Dependence of the volume per atom of ZrHfN2 (P4/mmm) on the biaxial strain in the (001) plane

This section determines the biaxial strain in the (001) plane that brings the volume per atom of ZrHfN2 (P4/mmm) to 11.10 Å³, to within 0.04 Å³, using PBEsol as implemented in VASP. Calculations are available only at the settings -3, -2, -1 and 0 %.

At -2 %, the first calculation yields 11.20 Å³. It is established that stretching a crystal usually gives it more volume. Since the value so far is too high, the search moved to -3 %, where the calculation gave 11.02 Å³. No available setting meets the tolerance. The settings -3 % and -2 % are neighbours, and the target of 11.10 Å³ lies between their results, but neither result is close enough. The closer of the two is -3 %, with 11.02 Å³. A straight line between the two results reaches the target at about -2.6 %.